### Biaxial strain in the (010) plane as a control parameter for the Fermi velocity of Ti2SiGe (C2/m)

The Fermi velocity of Ti2SiGe (C2/m) was calculated with FLEUR at the WC level for several values of the biaxial strain in the (010) plane, until a value of 3.778 ×10⁵ m/s was reached within 0.010 ×10⁵ m/s. Prior to these calculations, all structures were relaxed at the PBEsol level. The search is limited to the values -3.6, -2.4, -1.2 and 0 %, at which calculations can be performed.

The first calculation, performed at 0 %, yielded 3.556 ×10⁵ m/s. The first run was performed at an end of the range of settings and fell short of the target. The remaining candidates therefore lay on one side only, and the calculation was repeated with -1.2 %, giving 3.668 ×10⁵ m/s. A straight line through the last two runs reaches the target at about -2.4 %. The nearest available setting, -2.4 %, gave 3.780 ×10⁵ m/s. Agreement within the tolerance was thereby reached after three runs, and the search was ended.